To find a formation energy of -1.9865 eV/atom, within 0.0700 eV/atom, among 14 crystals of four elements, we calculate the formation energy of single candidates in turn, with MACE-MPA-0 in MACE.

We start from values of mean nearest-neighbour distance that were already calculated for every candidate:

```
candidate    structure  mean nearest-neighbour distance (Å)
Hf3Al2MoN2        P3m1                               2.3609
Ba2RuPbO6       P4/mmm                               2.2281
Ti2AlAuO6       P4/mmm                               2.0417
Zr2HfSiO8         Cmmm                               1.9365
MgAu2Sn2Pb         R3m                               2.8462
HfSi4GeN8          I-4                               1.7762
Na2TiPbO4        I-4m2                               2.1522
Ta3CoPd2Ge3       Amm2                               2.4954
Ga2In4As3P3         P1                               2.4939
Ba2ZrTiS6        Fm-3m                               2.6371
V4InAuSe8        F-43m                               2.5504
ZrTiSe2S2         Cmmm                               2.5069
Mg4Te2SeS          R3m                               2.6232
CeCu2SiGe         I4mm                               2.5571
```

To choose the next candidate, we use a trend seen in earlier results for crystals of four elements: where the mean nearest-neighbour distance is larger, the formation energy is mostly higher as well. Our first candidate, Ba2RuPbO6, has a formation energy of -1.8271 eV/atom. This is too high, so we turn to a crystal with a smaller mean nearest-neighbour distance: Na2TiPbO4, whose mean nearest-neighbour distance is 2.1522 Å. It gives -1.9732 eV/atom. The search is finished, since this crystal comes close enough to -1.9865 eV/atom. It took two runs.